Target: a maximum zone-centre phonon frequency without LO shift of 329 cm⁻¹ for MgCl2 (R-3m), tolerance 1 cm⁻¹. Variable: biaxial strain in the (0001) plane. Calculations: PBE+D3(BJ) in VASP 6.6.1. Calculations can be carried out for 0, +1, +2 and +3 % only, and at no other setting.

The first run, at +3 %, gives 320 cm⁻¹. First run at an extreme setting: value too low. Remaining settings are all on one side. Next run: +1 %, result 339 cm⁻¹. From a straight line through the two latest results, the target falls at roughly +2.1 %. The closest available setting is +2 %. It yields 329 cm⁻¹. This satisfies the tolerance, so no further runs are needed. Total: three runs.